## Search for a target degree of spin polarisation near the Fermi level among crystals with the Heusler structure that contain germanium

The target was a degree of spin polarisation near the Fermi level of 97.49 %, within 4.00 %, and the candidates were 8 crystals with the Heusler structure that contain germanium. I calculated them one at a time with r2SCAN in the unnamed code. The table below gives the known mean atomic mass of each candidate.

<table>
<tr><th>candidate</th><th>mean atomic mass (u)</th></tr>
<tr><td>MnPd2Ge</td><td>85.1</td></tr>
<tr><td>VRuGe2</td><td>74.3</td></tr>
<tr><td>MnCo2Ge</td><td>61.4</td></tr>
<tr><td>CrCo2Ge</td><td>60.6</td></tr>
<tr><td>MnRh2Ge</td><td>83.3</td></tr>
<tr><td>MnRu2Ge</td><td>82.4</td></tr>
<tr><td>TiCo2Ge</td><td>59.6</td></tr>
<tr><td>TaRuGe2</td><td>106.8</td></tr>
</table>

Among crystals with the Heusler structure that contain germanium, earlier results showed mean atomic mass and degree of spin polarisation near the Fermi level mostly moving in opposite directions: a higher mean atomic mass usually meant a lower degree of spin polarisation near the Fermi level. This guided the choice. The first candidate was MnPd2Ge, and its degree of spin polarisation near the Fermi level came out as 3.13 %. The result fell short, so the next pick was TiCo2Ge, which has a lower mean atomic mass (59.6 u). That gave 99.91 %. That matched the target of 97.49 % within the tolerance, which made this crystal the answer.